# Finding the biaxial strain in the (10-10) plane that gives GaB4N5 (R3m) a chosen volume per atom

Which biaxial strain in the (10-10) plane gives GaB4N5 (R3m) a volume per atom of 7.14 Å³? A deviation of up to 0.02 Å³ is accepted. The volume per atom is calculated with r2SCAN in VASP. The choice of setting is limited to -1, 0, +1 and +2 %.

A first calculation at 0 % gives 6.92 Å³. Current value: too low. Because stretching a crystal usually gives it more volume, we move to +1 %. Result: 7.04 Å³. A straight line through the last two runs reaches the target near +1.8 %. The nearest available setting is +2 %, which gives 7.15 Å³. So +2 % is the answer. It gives 7.15 Å³, within tolerance.